On the choice of strain along [111] under uniaxial stress that gives CoSi2 (fluorite) a desired mean nearest-neighbour distance

This section follows a search for the strain along [111] under uniaxial stress that gives CoSi2 (fluorite) a mean nearest-neighbour distance of 2.2856 Å, within 0.0004 Å, the mean nearest-neighbour distance being calculated with LDA in CP2K. It should be kept in mind that the available settings are restricted to -1.2, 0, +1.2 and +2.4 %, and no calculation can be performed between or beyond them.

Starting at 0 %, one obtains 2.2833 Å.

It is known that stretching a crystal usually moves its atoms apart. With the current value too low, this fixes the side on which the search must continue, and the run with +2.4 % returned 2.2854 Å.

With this value inside the tolerance, the search comes to an end.